### Among crystals that contain magnesium, a crystal with a given band gap

One at a time, 11 crystals that contain magnesium are calculated with TASK in VASP until one shows a band gap of 1.0 eV, within 0.2 eV. The structures used here had been relaxed beforehand with HSE06. For every candidate the mean atomic mass is already known, as listed below.

| candidate | mean atomic mass (u) |
|---|---|
| MgGeO3 (R-3) | 29.0 |
| Mg3N2 (P6_3/mmc) | 20.2 |
| MgSiAs2 (I-42d) | 50.6 |
| MgTe (NiAs type) | 76.0 |
| CaMg2S3 (P-3m1) | 30.8 |
| MgSnPbSe3 (P3m1) | 97.9 |
| Mg4Te3S (Cm) | 64.0 |
| MgSe (wurtzite) | 51.6 |
| Mg5CdO6 (P-6m2) | 27.5 |
| Sr2MgSb2 (Cmc2_1) | 88.6 |
| Mg2SiGeO6 (C2/m) | 24.5 |

The choice is guided by earlier results for crystals that contain magnesium: in these, a higher mean atomic mass mostly comes with a smaller band gap.

First comes MgTe, with a band gap of 2.6 eV. Next, because the value is too high, comes MgSnPbSe3, whose mean atomic mass of 97.9 u is higher. Its result is 0.9 eV. Since this is within the tolerance of the target value, this crystal is the one that was looked for, found after two runs.